## Tuning the density of Al2Ni2CuRu (P-4m2) by pressure

Aim: find the pressure at which Al2Ni2CuRu (P-4m2) has a density of 6.187 g/cm³, within 0.040 g/cm³. The runs use PBE in SIESTA. We can run at 0, 5, 10 and 20 GPa and at no other settings.

We begin at 5 GPa, which gives 6.311 g/cm³.

Because pressure raises the density, and the current value is too high, 0 GPa is the setting to try next. It gives 6.097 g/cm³.

Closing this one unmatched. 0 GPa is the closest result (6.097 g/cm³), but like its neighbour it sits outside the tolerance. Since 6.187 g/cm³ lies between the results for 0 GPa and 5 GPa, a straight-line estimate puts it at about 2.1 GPa.